Selecting among crystals of three elements by effective hole mass

Using MS0 in VASP, we calculate the effective hole mass of 14 crystals of three elements one by one until a value of 1.16 mₑ, within 0.07 mₑ, is found. The minimum direct gap of each candidate is known from earlier calculations and is listed below.

```
candidate	structure	minimum direct gap (eV)
LuGaO3	R-3c	4.33
TiIrAs	half-Heusler	0.79
TiSiO4	I-4m2	2.97
Zn2HgS3	R3m	1.11
In3AsP2	Imm2	0.62
LiScO2	P6_3/mmc	4.41
Si5GeSn2	Cmm2	0.63
Mg3Zn2O5	R-3m	3.40
ScGaO3	R-3c	4.30
GeSiC2	P3m1	3.77
HfInAu	half-Heusler	1.02
TiInAu	half-Heusler	1.04
WMoSe6	P4/n	0.80
Al3AsP2	Imm2	2.14
```

Earlier results for crystals of three elements link a larger minimum direct gap to a larger effective hole mass in most cases, and the candidates are chosen accordingly. We start with Al3AsP2, which gives 0.38 mₑ. This is below the target, so a crystal with a larger minimum direct gap is next: Mg3Zn2O5, with 3.40 eV. It gives 1.12 mₑ. This crystal meets the target, and no further candidates are examined.